The question is which biaxial strain in its plane gives TiSe2 (single layer) a density of states near the Fermi level of 0.251 states/eV per atom, allowing a deviation of 0.008 states/eV per atom. I answer it with SIESTA, at the vdW-DF-cx level. Calculations can be done at -3, -1.5, 0, +1.5 and +3 % and at no other settings.

I start at +3 % and obtain 0.172 states/eV per atom. The first run used a setting at one end of the available range, and its result was too low. Only the settings on one side of it are left, so I run 0 % next. It gives 0.255 states/eV per atom. The result falls inside the tolerance, and I stop the search at this point.